Question: at which biaxial strain in the (111) plane does the density of CsCl (CsCl type) reach 4.114 g/cm³, within 0.005 g/cm³? Answered with PBEsol calculations in Quantum ESPRESSO 7.5. Runs are limited to -1, -0.5, 0, +0.5 and +1 %.

Starting at 0 %, the result is 4.169 g/cm³. The last result is too high, and stretching a crystal usually lowers its density. The next run therefore uses +1 % and gives 4.117 g/cm³. This is within the tolerance, so the search ends.